Runs with PBEsol in VASP search for the biaxial strain in the (0001) plane that brings the density of TiFeBi2O6 (R-3) to 8.19 g/cm³, within 0.03 g/cm³. At -3, -1.5, 0, +1.5 and +3 % a run is possible, and at no other setting.

Run one: 0 %, giving 8.48 g/cm³.
So far the result is too high, and stretching a crystal usually lowers its density. That points to +1.5 %, which gives 8.34 g/cm³.
The last two results, joined by a straight line, point to about +3.1 %. At +3 %, the closest setting, the value is 8.17 g/cm³.
Here the search ends, since the result is within the tolerance.